Target: ionisation energy of 5.81 eV, tolerance 0.10 eV, among 11 films with (100) faces that contain germanium. Ionisation energy is computed per candidate, using r2SCAN in VASP 6.6.1.

Earlier calculations supply band gap for all candidates, listed below.

```json
[
  {"candidate": "ThGeO4(100)", "crystal structure": "I4_1/amd", "film": "10.9 Å", "band gap (eV)": 4.34},
  {"candidate": "NaAlGe(100)", "crystal structure": "P4/nmm", "film": "8.3 Å", "band gap (eV)": 0.20},
  {"candidate": "GeSiC2(100)", "crystal structure": "P-4m2", "film": "7.9 Å, H-capped", "band gap (eV)": 2.46},
  {"candidate": "Si3GeSn2(100)", "crystal structure": "Imm2", "film": "4.1 Å, H-capped", "band gap (eV)": 1.48},
  {"candidate": "GeSnO4(100)", "crystal structure": "P-42_1m", "film": "4.6 Å", "band gap (eV)": 3.17},
  {"candidate": "Si3Ge(100)", "crystal structure": "Pmn2_1", "film": "3.9 Å, H-capped", "band gap (eV)": 3.23},
  {"candidate": "TiGeO4(100)", "crystal structure": "I-4m2", "film": "7.4 Å", "band gap (eV)": 3.40},
  {"candidate": "GeSn(100)", "crystal structure": "Pmna", "film": "8.6 Å, H-capped", "band gap (eV)": 0.84},
  {"candidate": "SiGe3(100)", "crystal structure": "C2/m", "film": "13.0 Å, H-capped", "band gap (eV)": 1.00},
  {"candidate": "Ge(100)", "crystal structure": "P4_32_12", "film": "14.8 Å, H-capped", "band gap (eV)": 1.23},
  {"candidate": "SiGe5(100)", "crystal structure": "I-4m2", "film": "6.0 Å, H-capped", "band gap (eV)": 1.70}
]
```

For films with (100) faces that contain germanium, a larger band gap has mostly gone with a higher ionisation energy in earlier results. That trend steers the selection.

GeSn(100) is run first and gives 4.60 eV. The result is below target, so SiGe5(100), with a larger band gap of 1.70 eV, is next. It gives 4.74 eV. Result too low. Next candidate GeSiC2(100), band gap 2.46 eV, larger than before. Result 4.89 eV. This lies below the target. A crystal with a larger band gap is tried next: Si3Ge(100), at 3.23 eV. The result is 5.76 eV. This crystal is the one the search was looking for.